Calculations with LDA in VASP were used to establish at which thickness of a film with (10-10) faces the density of states near the Fermi level of Nb2C (CdI2 type) comes to 0.91 states/eV per atom, with a tolerance of 0.02 states/eV per atom. Prior to these calculations, the structures had been relaxed using PBEsol. Of all conceivable settings, runs are possible only at 5.4, 8.1, 10.8 and 13.5 Å.

The search was started at 5.4 Å, where a value of 1.06 states/eV per atom was obtained. The first run was made at the extreme end of the available settings, and its result was too high. Only settings on one side therefore remain, and 8.1 Å was taken next. It gave 0.90 states/eV per atom. The target of 0.91 states/eV per atom is thereby met within the tolerance, and the search was stopped.